**The maximum atomic spin moment of crystals of space group P4/mmm that contain platinum: a targeted search**

We look for a crystal among 10 crystals of space group P4/mmm that contain platinum whose maximum atomic spin moment is 3.2 μB, to within 0.1 μB. Each candidate is calculated separately with AM05, using VASP 6.6.1. The following table gives, for each candidate, the volume per atom as found in earlier calculations.

| candidate | volume per atom (Å³) |
|---|---|
| Co2Ni5Pt | 11.0 |
| FePt3 | 14.2 |
| FePt | 13.2 |
| MnFe2PdPt2 | 13.6 |
| Fe2Ni5Pt | 11.2 |
| MnFe2CoPt2 | 12.8 |
| MnFe2NiPt2 | 12.8 |
| Mn2Ni5Pt | 11.4 |
| CoPt | 12.8 |
| Mn2Pd5Pt | 14.2 |

The choice is guided by earlier results for crystals of space group P4/mmm that contain platinum. In those, crystals with a larger volume per atom mostly show a larger maximum atomic spin moment.

For MnFe2PdPt2, the first candidate, the maximum atomic spin moment is 3.5 μB.

We are above the target and go to a smaller volume per atom: the calculation for MnFe2CoPt2, with a volume per atom of 12.8 Å³, yields 3.6 μB.

The result for MnFe2CoPt2 moved away from the target, against the rule of thumb. So the volume per atom is not all that counts. We continue the search. Since we are above the target, we move to a smaller volume per atom. Mn2Ni5Pt, at 11.4 Å³, gives 3.2 μB.

The search is complete: this is the crystal we were after, found after three runs.